We look for the thickness of a film with (11-20) faces at which In2AsP (P3m1) has an ionisation energy of 5.33 eV. A difference of 0.01 eV is allowed. The runs use PBE in GPAW. We can only run the calculation at 4.3, 6.4, 8.6 and 10.7 Å. No other settings are available.

The first setting is 4.3 Å. It gives 5.43 eV. The first run already sat at an end of the range and came out too high. So the search can only move in one direction. We try 6.4 Å next. It gives 5.33 eV. It is within the tolerance. So two runs were enough to reach the target.